The aim here is to find the strain along [11-20] under uniaxial stress at which the volume per atom of TaWSe4 (P-6m2) reaches 20.600 Å³ within 0.030 Å³, using PBE+D3(BJ) calculations in VASP 6.6.1. Runs are available at -2, -1, 0, +1 and +2 % and at no other settings, which means the setting in question can only be one of these.

At +2 %, the first value obtained is 20.851 Å³. It is known that stretching a crystal usually gives it more volume. With the current value too high, this pointed the search toward 0 %, and the run there gave 20.596 Å³. This lies within the tolerance, so the search ends here after two runs. Interpolated between the runs, the setting for exactly 20.600 Å³ comes to about +0.03 %.